This search looked among 11 crystals of space group C2 for one with a Debye temperature of 250.6 K, within 8.0 K. Candidates were calculated one after another using MACE-MPA-0 in MACE.

Earlier calculations had already given the volume per atom for every candidate, as shown in the following table.

```
candidate      volume per atom (Å³)
La2TaNbO8                    14.203
Hf3Si3N8                     11.803
CoPd5C2                      12.938
LaYNb2O8                     13.582
SiSn3O8                      13.410
Ge2CO6                       11.737
AuBiP2O7                     14.843
CdSi2SnO7                    12.365
LaYSi2O7                     14.096
WSi3O8                       17.432
Al2Ga2GeSb2Te                28.590
```

Candidates were chosen using a trend seen in earlier results for crystals of space group C2, where a larger volume per atom mostly came with a lower Debye temperature.

The search began with WSi3O8, whose Debye temperature came out as 265.7 K.

The result was above the target, and the next candidate was chosen with a larger volume per atom. This was Al2Ga2GeSb2Te (28.590 Å³), which gave 246.2 K.

This crystal met the target of 250.6 K and was therefore the one sought.